We want to find the strain along [1-100] under uniaxial stress at which In2O3 (R-3c) has a density of 7.283 g/cm³, give or take 0.007 g/cm³. To find it, we run HSE06 in VASP 6.6.1. Runs exist for -4.5, -3, -1.5 and 0 %. Those are the only settings we can pick from.

The first run, at −4.5 %, gives 7.336 g/cm³. The value so far is too high. We know that stretching a crystal usually lowers its density, so the next setting should lie on the side that corrects this. That points to −3 %, which gives 7.303 g/cm³.

If we draw a straight line through the last two runs, it reaches the target at about −2.1 %. The nearest setting we can use is −1.5 %, and that gives 7.269 g/cm³. Here we run out of settings. The target, 7.283 g/cm³, falls between the results for −3 % and −1.5 %, which sit next to each other in the list, yet both miss the tolerance. The nearest is −1.5 % with 7.269 g/cm³, and a linear estimate between them puts the target at roughly −2.1 %.